The target is a volume per atom of 12.436 Å³ (within 0.010 Å³) for ScIn3O6 (R3). Calculations with MACE-MPA-0+D3(BJ) in MACE 0.3.16 locate the required biaxial strain in the (0001) plane. The accessible settings are limited to -2.25, -1.5, -0.75 and 0 %.

Initially, at -0.75 %, the value is 12.607 Å³.

The value so far is too high. Since stretching a crystal usually gives it more volume, the next run uses -1.5 % and gives 12.517 Å³.

From a straight line through the two latest results, the target lies near -2.17 %. We use -2.25 %, the closest setting, and obtain 12.429 Å³.

This lies within the tolerance of the target, so the search ends after three runs.